Selecting from crystals that contain nickel by volume per atom

Which of 9 crystals that contain nickel has a volume per atom of 13.7 Å³, within 0.3 Å³? We calculate the volume per atom candidate by candidate with PBE in VASP 6.6.1. Each candidate comes with a known mean atomic mass, as listed here:

```
candidate   structure  mean atomic mass (u)
Ho4Ga12Ni       Im-3m                    91
SmNi4C4        P4_2/n                    48
CoNiSi2Ge2     P4/mmm                    53
MgNi3C          Pm-3m                    42
AlCoNi2           R3m                    51
NiAg2Pd          Pmmm                    95
Mn3NiTe4         C2/m                    92
Al2Ni9Pd       P4/mmm                    57
NiTe        NiAs type                    93
```

For crystals that contain nickel, earlier results link a higher mean atomic mass with a larger volume per atom in most cases. The next choice relies on this.

For SmNi4C4, the first candidate, we obtain a volume per atom of 10.4 Å³. Since the result is too low, we go to a higher mean atomic mass: Al2Ni9Pd, at 57 u, gives 11.6 Å³. This is too low, so we take a crystal with a higher mean atomic mass next: Ho4Ga12Ni, whose mean atomic mass is 91 u. It gives 18.5 Å³. We end the search after three runs with no crystal found. Applied to the values obtained, the rule that guides the search requires a mean atomic mass between 57 u and 91 u. All untried candidates lie outside this window. The closest value is Al2Ni9Pd's, 11.6 Å³.